Matching a desired surface energy within films with (11-20) faces

We search 15 films with (11-20) faces for a surface energy of 0.286 J/m² within 0.030 J/m². The surface energy of each candidate is calculated separately with PBE in VASP 6.6.1. The table below gives the mean nearest-neighbour distance of each candidate. All values come from earlier calculations.

```
candidate          crystal structure    film  mean nearest-neighbour distance (Å)
TlBiSe2(11-20)                  R-3m   8.6 Å                               2.8514
YCuTeO(11-20)                   P3m1   8.0 Å                               2.2757
ScGaIn2O6(11-20)               P-6m2   3.4 Å                               1.9697
Ga5As4P(11-20)                   R3m   6.0 Å                               2.4443
Al3Ga2As5(11-20)                 R3m   4.1 Å                               2.4205
InBSbP(11-20)                   P3m1   7.9 Å                               2.1631
TiZnO3(11-20)                    R3c  10.3 Å                               1.8842
AlGaInSb3(11-20)                P3m1   4.5 Å                               2.6814
GaInAsP(11-20)                  P3m1   6.2 Å                               2.4380
Ru2N(11-20)                     R-3m   4.1 Å                               1.8635
PbSb2O6(11-20)                 P-31m  10.8 Å                               2.0337
TlBiS2(11-20)                   R-3m   6.2 Å                               2.8765
MgCdTe2(11-20)                   R3m   7.0 Å                               2.7851
GeSn(11-20)                NiAs type   6.2 Å                               2.8241
Al4GaSbAs4(11-20)                R3m   6.2 Å                               2.4925
```

Earlier results are available for films with (11-20) faces. They show that the surface energy mostly falls as the mean nearest-neighbour distance rises, so a larger mean nearest-neighbour distance points to a lower surface energy. This guides the selection.

1. The search starts with Al3Ga2As5(11-20), which gives 0.513 J/m².
2. This result is too high, so the next candidate should have a larger mean nearest-neighbour distance. It is AlGaInSb3(11-20), with a mean nearest-neighbour distance of 2.6814 Å, and gives 0.345 J/m².
3. Drawing a straight line through the last two results gives a mean nearest-neighbour distance near 2.7730 Å. MgCdTe2(11-20), with a mean nearest-neighbour distance of 2.7851 Å, is the nearest candidate left and yields 0.277 J/m².

This crystal is the one that was sought. Its value matches the target of 0.286 J/m² within the tolerance.